This entry searches 11 crystals of four elements for a mean nearest-neighbour distance of 2.9179 Å within 0.0300 Å. Each candidate is calculated in turn with rev-vdW-DF2 in VASP. The mean atomic mass is already known for each candidate:

```
candidate            mean atomic mass (u)
Ge4SnTe4Se (R3m)                    99.86
Re2W2Se7S (P3m1)                   110.41
InB3As2N2 (Pmm2)                    40.64
PtWTe2Se2 (P3m1)                   132.01
Hf2TiTa2Se10 (P3m1)                103.76
In3BiTe4Se2 (R3m)                  122.18
Al2CuGeSe5 (P3m1)                   65.00
Be4IBr6Cl (Pm)                      56.49
Zr2TiMoS8 (P2/m)                    48.56
BiSbTeSe2 (R3m)                    123.26
MgPbSeS (Pm)                        85.63
```

The candidates are crystals of four elements. Earlier results for crystals of four elements indicate that a higher mean atomic mass mostly comes with a larger mean nearest-neighbour distance, and this guides which candidate is tried.

The first candidate is Ge4SnTe4Se, with a mean nearest-neighbour distance of 2.8592 Å.

Too low: the search moves to a higher mean atomic mass, choosing Re2W2Se7S (110.41 u). The result is 2.5155 Å.

Re2W2Se7S does not follow the rule of thumb, and the mean atomic mass evidently is not all that matters. The search goes on. The next candidate, BiSbTeSe2, has a higher mean atomic mass of 123.26 u and gives 2.9290 Å.

This crystal is the one that was looked for. No further candidates are checked.